Among 11 crystals that contain selenium, we searched for one with an effective electron mass of 0.331 mₑ, within 0.010 mₑ, calculating one candidate at a time with FLEUR MaX-R8.1 at the LDA (VWN) level. Prior to these calculations, all structures were relaxed with PBEsol. Table entries below give the minimum direct gap of each candidate as known from earlier calculations.

| candidate | minimum direct gap (eV) |
|---|---|
| ZnCdSeS (Pmm2) | 0.768 |
| ZnPbSe2 (P3m1) | 1.255 |
| BeSe (wurtzite) | 3.985 |
| ZnSe (zinc blende) | 1.107 |
| K6SeS2 (I4/mmm) | 2.081 |
| K4SeS (R-3m) | 2.053 |
| MgBeSe2 (R-3m) | 1.390 |
| RbBiSe2 (R-3m) | 1.367 |
| MgZnSe2 (P3m1) | 1.450 |
| SrLi4Se2I2 (P4/mmm) | 1.923 |
| MgZnSe2 (R3m) | 1.440 |

In earlier results for crystals that contain selenium, crystals with a larger minimum direct gap mostly had a larger effective electron mass as well, which guides the selection here.

Calculated first, MgZnSe2 (P3m1) has an effective electron mass of 0.120 mₑ. As the result is too low, K4SeS was taken next because of its larger minimum direct gap, 2.053 eV, and it gives 0.320 mₑ. A linear estimate from the last two results places the target near a minimum direct gap of 2.086 eV. The closest remaining candidate is K6SeS2, with 2.081 eV. It gives 0.326 mₑ. Since this lies within the tolerance, this crystal is the one that was looked for, and three runs were needed in all.